At what pressure does the density of SiPbP2 (P3m1) come to 5.057 g/cm³, within 0.040 g/cm³? To find out, calculations were run with r2SCAN+rVV10 in VASP 6.6.1. Calculations are available only at the settings 0, 2, 4 and 8 GPa.

At 0 GPa, the first calculation yields 4.746 g/cm³. It is established that pressure raises the density. Since the value so far is too low, the search moved to 4 GPa, where the calculation gave 5.238 g/cm³.

The last two results, joined by a straight line, point to about 2.5 GPa. Since the nearest available setting is 2 GPa, the next run is made there. It gives 5.034 g/cm³. The result falls within the tolerance, which ends the search after three runs.